# Search over strain along [11-20] under uniaxial stress for a target volume per atom of GaIn3Se4 (P3m1)

Calculations with PET-OMat-S+D3(BJ) in UPET were used to find the strain along [11-20] under uniaxial stress giving GaIn3Se4 (P3m1) a volume per atom of 27.96 Å³, within 0.02 Å³. The set of settings was fixed in advance at -2.4, -1.6, -0.8 and 0 %, so runs could be made at these values only.

A first run at 0 % gave 28.07 Å³. The result up to this point was too high, and stretching a crystal usually gives it more volume. The search therefore went on with −1.6 %, which gave 27.85 Å³. A straight line through the last two runs reached the target at about −0.80 %. The nearest setting available, −0.8 %, gave 27.96 Å³. Target met: 27.96 Å³ at −0.8 %, after three runs.